Task: find the strain along [0001] under uniaxial stress at which the mean nearest-neighbour distance of Zr5Ge3 (P6_3/mcm) reaches 2.761 Å, within 0.001 Å. Calculations with PBEsol in VASP answer this. The available settings are 0, +1, +2 and +3 %, and nothing in between can be run.

Run one: +1 %, giving 2.753 Å. The value so far is too low. Since stretching a crystal usually moves its atoms apart, the next setting is +3 %. It gives 2.761 Å. That is within the tolerance of the target, so the search ends.